### ZnS (P6_3mc): density against biaxial strain in the (0001) plane

The task is to find the biaxial strain in the (0001) plane for which the density of ZnS (P6_3mc) equals 4.13 g/cm³, allowing 0.01 g/cm³. Runs are done with PBEsol in VASP 6.6.1. Possible settings for the runs: -1.6, -0.8, 0, +0.8 and +1.6 % only.

Starting at -1.6 % gives 4.30 g/cm³.

The result is too high, and stretching a crystal usually lowers its density. Moved to 0 % accordingly, which gives 4.20 g/cm³.

From a linear estimate the target lies at about +1.12 %. The run at +0.8 %, as near as is available, gives 4.16 g/cm³.

A straight line through the last two runs reaches the target at about +1.40 %. Nearest available setting is +1.6 %, which gives 4.11 g/cm³.

Search ended without a match. The target (4.13 g/cm³) falls between the results for +0.8 % and +1.6 %, which are adjacent settings, yet both are outside tolerance. +1.6 % comes nearest with 4.11 g/cm³. Linear interpolation puts the target at roughly +1.28 %.